The question is which of 10 crystals that contain tellurium has a volume per atom of 34.620 Å³ to within 0.500 Å³. The volume per atom is obtained candidate by candidate from MACE-MPA-0 calculations in MACE 0.3.16. Each candidate's mean atomic mass is known already. These values are listed below.

```
candidate            mean atomic mass (u)
Y2AsTe (R-3m)                          95
MoTe3O12 (P4/mmm)                      42
GeBi2Te2S2 (Cm)                       116
EuTe (rock salt)                      140
Ba4Ge2Te3Se4S (Pm)                    102
Zn4TeS3 (Cm)                           61
Sn5Te2Se3 (R-3m)                      109
RbKTe3 (Cmc2_1)                       101
Sn2Te3S (R-3m)                        109
Cs2K3LiTeO2 (P-4m2)                    61
```

To decide which candidate to try, we rely on earlier results for crystals that contain tellurium, in which those with a higher mean atomic mass mostly also have a larger volume per atom.

The search starts with Zn4TeS3, for which the result is 22.436 Å³.

That is too low, so the next candidate should have a higher mean atomic mass: Sn5Te2Se3, with 109 u, which gives 29.564 Å³.

As this falls short, the next choice is EuTe, whose mean atomic mass of 140 u is higher, and its result is 34.741 Å³.

This is the crystal we were looking for, so the search ends here after three runs.